# Screening of crystals of space group P-3m1 for a chosen volume per atom

Which of 9 crystals of space group P-3m1 has a volume per atom of 15.7 Å³, within 0.6 Å³? We calculate volume per atom for one candidate at a time, at the LDA level with VASP 6.6.1.

Below, the candidates are listed with their known mean atomic mass.

\begin{tabular}{lr}
\hline
candidate & mean atomic mass (u) \\
\hline
Nb2Te & 104.5 \\
Al2PdSi2 & 43.3 \\
ZnPtSi2 & 79.2 \\
Ge2As2Te5 & 103.7 \\
Ga5InN6 & 45.6 \\
TaNb2CN2 & 67.8 \\
TaAl5Si2C4 & 35.0 \\
Sc2AlN3 & 26.5 \\
SrMg2As2 & 57.2 \\
\hline
\end{tabular}

Among crystals of space group P-3m1, a higher mean atomic mass has mostly gone with a larger volume per atom in earlier results. The choice of candidates follows this trend.

We begin with Ge2As2Te5, obtaining 26.1 Å³.

Since the value is too high, Ga5InN6 is tried next, having a lower mean atomic mass of 45.6 u. It yields 9.7 Å³.

A straight line through the last two results puts the target at a mean atomic mass of about 66.9 u. Closest among those left is TaNb2CN2 (67.8 u), which gives 10.7 Å³.

A higher mean atomic mass is needed, and ZnPtSi2 (79.2 u) is calculated next, returning 16.1 Å³.

The result matches the target of 15.7 Å³, so this crystal is the one sought.